We search 11 point defects in crystals that contain indium for one with a maximum gap near the Fermi level of 0.91 eV (to within 0.10 eV), calculating candidates one by one with HSE06 in VASP.

Earlier calculations provide the following distances to the site's neighbours for the candidates.

```
candidate  crystal structure                      defect  mean distance to neighbours (Å)
InSb             zinc blende  Se-doped, cell of 32 atoms                             2.86
InCuO2                  R-3m                     12.5% S                             2.13
TaInO4                  P2/c  Zn-doped, cell of 24 atoms                             2.13
InGaZnO4                 R3m  Sb-doped, cell of 28 atoms                             2.27
InCuTe2                I-42d                    12.5% Bi                             2.77
InAs             zinc blende                    12.5% Nb                             2.58
In2Ge2O7                C2/m                      25% Si                             1.64
AgInTe2                P-4m2  Si-doped, cell of 32 atoms                             2.59
AlInAs2                 P3m1  Mg-doped, cell of 36 atoms                             2.60
GaInO3              P6_3/mmc                      25% Al                             1.89
InAgSe2                I-42d  Si-doped, cell of 40 atoms                             2.32
```

For point defects in crystals that contain indium, earlier results suggest that the maximum gap near the Fermi level is mostly smaller where the distance to the site's neighbours is larger, and the search follows this trend.

1. Starting with InCuO2 with 12.5% S, we obtain a maximum gap near the Fermi level of 1.75 eV.
2. To bring the value down, the search moves to a larger distance to the site's neighbours and takes Si-doped InAgSe2 (2.32 Å), which gives 0.95 eV.

This is the crystal we were after, which completes the search.